The question: which of 10 crystals of three elements has a Young's modulus of 60.4 GPa, within 6.0 GPa? The Young's modulus is calculated with SevenNet-0 in SevenNet, for one candidate at a time. We start from known values. Earlier calculations give the volume per atom listed here for each candidate.

| candidate | structure | volume per atom (Å³) |
|---|---|---|
| Cs2ClF | R-3m | 35.55 |
| AlInO3 | R-3c | 10.33 |
| ScHfC2 | R-3m | 12.84 |
| Al2In3As5 | Imm2 | 26.99 |
| TiTaCo6 | P4/mmm | 11.82 |
| Zr3HfS8 | R-3m | 20.43 |
| ZrTiSi2 | Pmc2_1 | 16.48 |
| Al3CuPt | P3m1 | 15.70 |
| Hf2Si3Ge | C2 | 16.48 |
| Al3BiO6 | R3 | 10.17 |

For crystals of three elements, earlier results link volume per atom and Young's modulus. Where the volume per atom is larger, the Young's modulus is mostly lower. That steers the search.

1. We begin with Al3CuPt. It gives 76.5 GPa.
2. The result is above the target. We move to Hf2Si3Ge, with a larger volume per atom of 16.48 Å³. Its result is 133.2 GPa.
3. The result for Hf2Si3Ge moved away from the target, against the rule of thumb. So the volume per atom is not all that counts. We carry on. A larger volume per atom should bring the value down. So we try Zr3HfS8, at 20.43 Å³. The result is 77.5 GPa.
4. Too high. The next candidate should have a larger volume per atom. We take Al2In3As5 (26.99 Å³), which gives 57.9 GPa.

This crystal meets the target of 60.4 GPa. The search is complete.